Finding a crystal among crystals that contain silicon that has the wanted mean nearest-neighbour distance

This entry follows a search through 11 crystals that contain silicon for a mean nearest-neighbour distance of 2.5722 Å, within 0.0300 Å. Each candidate is calculated in turn with PBEsol, using SIESTA 5.4.2.

The mean atomic mass is already known for every candidate and is listed below.

```
candidate,structure,mean atomic mass (u)
SiSn,P-3m1,73
CoPdSi2,P2_1,55
HfSiSn2O8,Pmmm,48
TiVSi4,Amm2,35
WSiC2,Pmc2_1,59
SiGe2Sn,R3m,73
CoNi3Si8,P4/mmm,38
TaSi2C3,I-4m2,46
SiSb,P6_3/mmc,75
SrZnSi,P6_3/mmc,60
RhSi,P2_13,65
```

Among crystals that contain silicon, a higher mean atomic mass has mostly gone with a larger mean nearest-neighbour distance in earlier results, and the search uses that as a guide. The first candidate is CoNi3Si8, with a mean nearest-neighbour distance of 2.3108 Å. Too low. We move to a higher mean atomic mass and try HfSiSn2O8 (48 u), which gives 1.9683 Å. The rule of thumb fails for HfSiSn2O8, whose result is further from the target. So the mean atomic mass alone isn't enough, and the search continues. Since that is too low, we pick SiSb, whose mean atomic mass is higher at 75 u. Its result is 2.7170 Å. Since that is too high, we pick RhSi, whose mean atomic mass is lower at 65 u. Its result is 2.4821 Å. The result is below the target, so the next candidate should have a higher mean atomic mass. SiSn, with 73 u, comes out at 2.5548 Å. This is the crystal the search was after, found after five runs.